Which pressure gives NaH (rock salt) the wanted volume per atom

Here is how I found the pressure at which NaH (rock salt) has a volume per atom of 12.317 Å³, to within 0.200 Å³. All runs were done with PBEsol in CP2K 2026.2. Runs are possible only at 0, 3, 6 and 12 GPa, so that is the set of settings to choose from.

I started at 0 GPa and got 13.464 Å³. The value so far was too high, and since pressure lowers the volume per atom, the next setting had to lie on the side that corrects this. I chose 3 GPa, which gave 12.303 Å³. Since this lies within the tolerance, the search was complete after two runs. An interpolation between the runs puts exactly 12.317 Å³ at around 2.96 GPa.